For Ca3In2As4 (Pnnm), which biaxial strain in the (010) plane gives a minimum direct gap of 0.870 eV within 0.010 eV? Calculations with HSEsol in VASP 6.6.1 decide. Structural relaxation was done separately, with PBEsol. Runs can be made only at -3, -1.5, 0, +1.5 and +3 %.

The first run is at 0 % and gives 0.798 eV. The value is too low. One run does not give the direction, so a second run follows at +1.5 %: 0.719 eV. The linear estimate is about -1.4 %, and the nearest setting available is -1.5 %. It gives 0.873 eV. The target is 0.870 eV, and this result is within the tolerance. Total: three runs.